Band gap of Si3Ge3N8 (R3) as a function of shear strain between [0001] and [11-20]

Calculations with HSE06@PBE in GPAW 26.7.0 are used to find a suitable shear strain between [0001] and [11-20] for Si3Ge3N8 (R3). The target is a band gap of 4.577 eV. The tolerance is 0.007 eV. Before these calculations, the structures had been relaxed with PBEsol. Calculations are restricted to the settings 0, +1.5, +3 and +4.5 %.

The search starts at 0 %. The result is 4.606 eV. The first run used the setting at one end of the range, and its value is too high. Only settings on one side of it remain. The next run uses +3 %. It gives 4.525 eV. A linear estimate from the last two runs puts the target near +1.1 %. The closest setting that can be used is +1.5 %. It gives 4.573 eV. The target of 4.577 eV is reached within the tolerance. The search stops after three runs.